## The change in volume per atom of point defects in crystals that contain molybdenum: a search for a wanted value

Which of these 15 point defects in crystals that contain molybdenum has a change in volume per atom of 2.173 %, within 0.100 %? To find out, we calculate the change in volume per atom candidate by candidate, with PBE+D3(BJ) in VASP.

Earlier calculations provide the distance to the site's neighbours of every candidate, which we collect here.

```
candidate   crystal structure                      defect  mean distance to neighbours (Å)
TaMoS4                   Pmmn  Se-doped, cell of 24 atoms                            2.562
NbMoTe2Se2              P-6m2                       25% V                            2.535
W2Mo2Se5S3               P3m1  Sb-doped, cell of 36 atoms                            2.715
Mo2TeSe3                 P3m1   S-doped, cell of 24 atoms                            2.416
TaWMo2Se8               P-6m2                    16.7% Sb                            2.741
VMoSe2S2                P-6m2                      25% Cl                            2.412
WMo3Se4S4                P3m1                     8.33% P                            2.414
Mo4Se3S5                 P3m1  As-doped, cell of 36 atoms                            2.541
MoSeS                    P3m1                      25% Br                            2.689
WMoSe2S2                 P3m1   N-doped, cell of 36 atoms                            2.001
VMoTe2S2                P-6m2  Al-doped, cell of 24 atoms                            2.434
Mo2TeSe2S                P3m1                       25% V                            2.434
Mo2SeS3                   R3m  Ga-doped, cell of 24 atoms                            2.454
NbMoS4                  P-6m2                    6.25% Bi                            2.944
NbMoSe4                 P-6m2  Ta-doped, cell of 24 atoms                            2.572
```

In earlier results for point defects in crystals that contain molybdenum, crystals whose distance to the site's neighbours is larger mostly have a change in volume per atom that is larger. This gives us a reasonable order in which to try the candidates.

The first candidate is Ga-doped Mo2SeS3, and its change in volume per atom comes out as 1.078 %.

That lies below the target, so we look for a larger distance to the site's neighbours. The choice is MoSeS with 25% Br, whose distance to the site's neighbours is 2.689 Å, and the result is 1.322 %.

The result is below the target. We therefore choose a candidate with a larger distance to the site's neighbours, namely TaWMo2Se8 with 16.7% Sb at 2.741 Å, and obtain 2.448 %.

We are above the target, and a crystal with a smaller distance to the site's neighbours comes next: Sb-doped W2Mo2Se5S3, at 2.715 Å. Its result is 2.092 %.

This crystal is the one we were looking for, so the search ends here.